This section looks for the biaxial strain in the (0001) plane that gives Zn2TeS (P3m1) a minimum direct gap of 1.050 eV, within 0.005 eV. All runs use HSE06@PBE in GPAW 26.7.0. A prior relaxation with PBEsol provided the structures for these calculations. Calculations are available only at -3, -2, -1 and 0 %.

The first run is at 0 %. It gives 1.071 eV. The first run used an extreme setting. Its value was too high. Only settings on one side remain. The next run uses −2 %. It gives 1.021 eV. The last two runs define a straight line. It meets the target at about −0.8 %. The next run is at −1 %, the nearest available setting, and gives 1.051 eV. This value is close enough to the target. The search is complete.